# Lattice parameter a of Co2NiPdPt2 (C2/m) as a function of pressure

This search seeks the pressure at which the lattice parameter a of Co2NiPdPt2 (C2/m) equals 8.2438 Å within 0.0040 Å, computed with PBE in VASP. Calculations are available only at 0, 1.5, 3 and 6 GPa.

The first run, at 0 GPa, gives 8.2836 Å. With the value too high, the next step follows from physics: pressure usually shortens the lattice parameters. Hence 1.5 GPa, giving 8.2620 Å. The linear estimate is about 2.8 GPa. Its nearest available setting, 3 GPa, returns 8.2412 Å. This is within tolerance, and the search ends.